Dependence of the c-axis lattice thermal conductivity at 300 K of GaAlAs2 (P-4m2) on pressure

The target is a c-axis lattice thermal conductivity at 300 K of 35.5 W/(m K) for GaAlAs2 (P-4m2), to within 0.2 W/(m K). The setting varied is pressure, and each run uses PET-OMat-S in UPET. Runs exist for 0, 1, 2 and 3 GPa only.

The search begins at 1 GPa, with a result of 33.6 W/(m K). Too low, and with only one point the trend is unknown. A run at 0 GPa gives 31.9 W/(m K). Drawing a straight line through the two latest results puts the target near 2.1 GPa. At 2 GPa, the nearest setting, the result is 34.8 W/(m K). The direction was right but the step too small. At 3 GPa, further on, the result is 35.5 W/(m K). That result meets the target of 35.5 W/(m K) within the tolerance, so no further runs are needed.